**Searching crystals that contain gold for a target Debye temperature**

Calculations with PET-OMat-S in UPET are run on one candidate at a time to find which of 12 crystals that contain gold has a Debye temperature of 234 K, within 4 K.

Before any calculation of the target property, the mean atomic mass of every candidate was already available, as listed below.

\begin{tabular}{lr}
\hline
candidate & mean atomic mass (u) \\
\hline
GaCo4AuS8 (F-43m) & 54 \\
InAuPd2 (P4/mmm) & 131 \\
Ag2Au2Pt (P2/c) & 161 \\
Al6AuSn (P4/mmm) & 60 \\
Au2SiS3 (Cc) & 86 \\
AuPd (P4/mmm) & 152 \\
Cu5Au3Sn8 (Pm) & 116 \\
Au3PdSn4 (P2/m) & 147 \\
Au4W (I4/m) & 194 \\
ZnAg2Au (Pmm2) & 120 \\
LaZnAuBi2 (P3m1) & 164 \\
In4Au3Sn2 (P3m1) & 143 \\
\hline
\end{tabular}

Among crystals that contain gold, earlier results indicate that a higher mean atomic mass mostly goes with a lower Debye temperature, so the search was steered by the mean atomic mass of each candidate.

A first calculation, for Au2SiS3, returns 168 K. Since the value lies below the target, the search moves to a lower mean atomic mass and takes GaCo4AuS8 (54 u), which yields 406 K. To bring the value down, the search turns to Al6AuSn, which has a higher mean atomic mass of 60 u. Its result is 208 K. For this search, the expected mean atomic mass lay between 54 u and 60 u, as indicated by the results so far and by the rule used to choose candidates. Since no untried candidate has a mean atomic mass in that window, the search was ended there. The closest value came from Al6AuSn, at 208 K.